The search covers 12 crystals of two elements. Target: a Debye temperature of 399.3 K, within 10.0 K. Each candidate is calculated in turn, with SevenNet-0 in SevenNet 0.13.0. The mean atomic mass of all candidates is already at hand:

```
candidate	mean atomic mass (u)
TiNi3 (Cu3Au type)	56.0
Al2Co (CdI2 type)	37.6
GaAs (rock salt)	72.3
NiTe (NiAs type)	93.1
W3Sb7 (Im-3m)	140.4
Co3Au (Cu3Au type)	93.4
Nb2Mo3 (I4/mmm)	94.7
NiCu3 (Cu3Au type)	62.3
CoGe2 (fluorite)	68.1
GdCd2 (cubic Laves)	127.4
Cu4Ag5 (I4/mmm)	88.2
Ni4N (R-3m)	49.8
```

The choice is guided by earlier results for crystals of two elements. There, a higher mean atomic mass usually means a lower Debye temperature. First up: Nb2Mo3, with a calculated Debye temperature of 259.7 K. The value lies below the target. A candidate with a lower mean atomic mass is needed. Ni4N, at 49.8 u, gives 401.1 K. This is the crystal sought. The search ends after two runs.